Among 14 crystals that contain sulfur, we look for a Debye temperature of 249.7 K within 5.0 K, running SevenNet-l3i5 calculations in SevenNet 0.13.0 for one candidate at a time.

For every candidate, the mean atomic mass is known in advance. The table lists it.

| candidate | structure | mean atomic mass (u) |
|---|---|---|
| Zn3CdSe2S2 | P3m1 | 66.33 |
| CdS | wurtzite | 72.23 |
| InAg2BS4 | I-4 | 58.70 |
| MgCd2Hg3S6 | P3m1 | 86.94 |
| NaLiY2S4 | Cm | 42.00 |
| LiScNbS4 | P2/m | 39.01 |
| ZnHgSeS | R3m | 94.25 |
| Cu2HgSiTeSeS2 | Cm | 78.31 |
| MnZnSO | P3m1 | 42.09 |
| Hg4TeSeS2 | Cm | 134.13 |
| Na4SiGeS5O | Cm | 30.75 |
| MgZnCd2S4 | P3m1 | 55.34 |
| ErS | rock salt | 99.66 |
| FeCu3S4 | P-43m | 46.84 |

Earlier results for crystals that contain sulfur show that those with a higher mean atomic mass mostly have a lower Debye temperature, and this guides the choice.

First we calculate ZnHgSeS and obtain 182.9 K. The last value lies below the target, so the next candidate needs a lower mean atomic mass. We choose InAg2BS4 (58.70 u), which gives 227.7 K. By linear estimate from the last two results, the target lies near a mean atomic mass of 41.24 u. The closest remaining candidate, NaLiY2S4 at 42.00 u, gives 341.0 K. A linear estimate from the last two results suggests a mean atomic mass of roughly 55.46 u. The closest remaining candidate is MgZnCd2S4, with 55.34 u, whose calculation yielded 250.4 K. With this result the crystal matches 249.7 K, and the search stops after four runs.